**Finding a crystal with the right minimum direct gap among crystals that contain selenium**

The question here is which of 12 crystals that contain selenium has a minimum direct gap of 4.206 eV, within 0.070 eV. We calculate the minimum direct gap one candidate at a time with HSE06+D3 in VASP 6.6.1. From earlier calculations, we already know the volume per atom of each candidate:

<table>
<tr><th>candidate</th><th>structure</th><th>volume per atom (Å³)</th></tr>
<tr><td>Al2Se5</td><td>C2/m</td><td>25.660</td></tr>
<tr><td>SnSe2</td><td>CdI2 type</td><td>26.668</td></tr>
<tr><td>H4SeCN2</td><td>Pnma</td><td>12.188</td></tr>
<tr><td>Al2TeSe</td><td>P-6m2</td><td>28.427</td></tr>
<tr><td>As2Te2Se</td><td>R-3m</td><td>25.962</td></tr>
<tr><td>P2Te2Se</td><td>R-3m</td><td>23.603</td></tr>
<tr><td>HfSe2</td><td>CdI2 type</td><td>25.532</td></tr>
<tr><td>Sc2Sb2Te3Se3</td><td>Pm</td><td>28.434</td></tr>
<tr><td>Ga7InTe3Se5</td><td>P3m1</td><td>27.737</td></tr>
<tr><td>In2TeSe</td><td>P-6m2</td><td>33.138</td></tr>
<tr><td>Zr3HfSe12</td><td>Cm</td><td>24.095</td></tr>
<tr><td>InBiSe3</td><td>R3m</td><td>27.325</td></tr>
</table>

Earlier results for crystals that contain selenium show that those with a larger volume per atom mostly have a smaller minimum direct gap, and we use this to guide the choice.

Our first choice is HfSe2, and we get 2.236 eV. As the result falls short of the target, H4SeCN2, with a smaller volume per atom of 12.188 Å³, is calculated next and gives 4.240 eV. That matches the target of 4.206 eV, and we can stop after two runs.